For FeSe2 (Pnnm), the biaxial strain in the (010) plane giving a density of 6.95 g/cm³ (within 0.02 g/cm³) is determined by PBE calculations in GPAW 26.7.0. Only the settings -1, 0, +1 and +2 % are accessible to the calculations.

We start at 0 % and obtain 7.08 g/cm³. Because stretching a crystal usually lowers its density, a value that is too high points to the next setting, +1 %. It gives 6.96 g/cm³. With the target of 6.95 g/cm³ met within tolerance, no further run is needed. The search took two runs.